Calculations with PET-OMat-S in UPET 0.3.1 are made for one candidate after another, to find which of 13 aluminium vacancies in crystals that contain oxygen has a defect formation energy of 11.1 eV within 0.2 eV. The outward shift of the neighbours of every candidate is known from previous calculations and is tabulated as follows.

```
candidate    crystal structure                                      defect  mean outward shift of neighbours (Å)
TaNb3Al4O16               Immm  Al vacancy (site 1 of 2), cell of 23 atoms                                  0.23
Al2SiO5                    P-1  Al vacancy (site 3 of 4), cell of 31 atoms                                  0.16
MgAlGaO4                  Imma                Al vacancy, cell of 27 atoms                                  0.26
ScAlCu2O4                 P2/m                Al vacancy, cell of 31 atoms                                  0.34
ScZnAlO4                   R3m                Al vacancy, cell of 27 atoms                                  0.27
YAlO3                      R32                Al vacancy, cell of 39 atoms                                  0.28
ZnAlInO4                   R3m                Al vacancy, cell of 48 atoms                                  0.31
AlGa2InO6                   R3                Al vacancy, cell of 39 atoms                                  0.22
AlGaGeO5                    Pc  Al vacancy (5-fold site), cell of 31 atoms                                  0.13
Li2AlGaO4                 C2/m                Al vacancy, cell of 31 atoms                                  0.17
LaAlO3                    Cmcm  Al vacancy (site 2 of 2), cell of 29 atoms                                  0.16
Al2CuO4                   Imma  Al vacancy (4-fold site), cell of 27 atoms                                  0.23
KAlSiO4                   P6_3                Al vacancy, cell of 41 atoms                                  0.29
```

Within aluminium vacancies in crystals that contain oxygen, earlier data show that crystals with a larger outward shift of the neighbours mostly have a lower defect formation energy. This is used to direct the search. First, the Al vacancy in MgAlGaO4 is calculated, giving 11.5 eV. This is too high, so a crystal with a larger outward shift of the neighbours is taken next: the Al vacancy in YAlO3, whose outward shift of the neighbours is 0.28 Å. It gives 8.6 eV. From a straight line through the last two points, an outward shift of the neighbours of about 0.26 Å is expected to meet the target. The Al vacancy in ScZnAlO4 comes closest at 0.27 Å and gives 11.2 eV. This lies within the tolerance of the target, and the crystal is the one looked for. The search ends after three runs.